We search for the biaxial strain in the (001) plane that sets the mean nearest-neighbour distance of AuSn4 (Ccce) to 2.8467 Å within 0.0005 Å. Each run uses PBEsol in GPAW 26.7.0. Calculations are available only at -2.25, -1.5, -0.75 and 0 %.

The initial setting is 0 %. It yields 2.8547 Å. The result to date is too high. The next step follows from the fact that stretching a crystal usually moves its atoms apart. Setting -0.75 % gives 2.8502 Å.

A linear estimate places the target near -1.33 %. The closest available setting is -1.5 %. The run gives 2.8467 Å. The target, 2.8467 Å, is thus met within the tolerance. In total the search took three runs.